Adjusting share of Ba replaced by Sr to reach a target volume per atom for Ba3Si6N2O12 (P-3)

MACE-MPA-0+D3(BJ) calculations in MACE are used to find the share of Ba replaced by Sr at which Ba3Si6N2O12 (P-3) has a volume per atom of 13.6 Å³, to within 0.1 Å³. Only the settings 0, 33.3, 66.7 and 100 % are open for runs.

First run at 100 %: 12.9 Å³.

With the first run at one end of the range and its value too low, there is only one direction left to search. 33.3 % comes next and yields 13.6 Å³.

That is near enough to 13.6 Å³, so the search ends after two runs.